What biaxial strain in the (0001) plane gives Zr3HfSe8 (P-3m1) a volume per atom of 24.684 Å³, within 0.050 Å³? PBE+D3(BJ) calculations in the unnamed code provide the answer. The choice is limited to -0.8, 0, +0.8 and +1.6 %, since runs are possible only there.

The first run, at 0 %, gives 24.342 Å³.

The value so far is too low. Since stretching a crystal usually gives it more volume, the next setting is +0.8 %, which gives 24.654 Å³.

This is within the tolerance, so the search ends after two runs.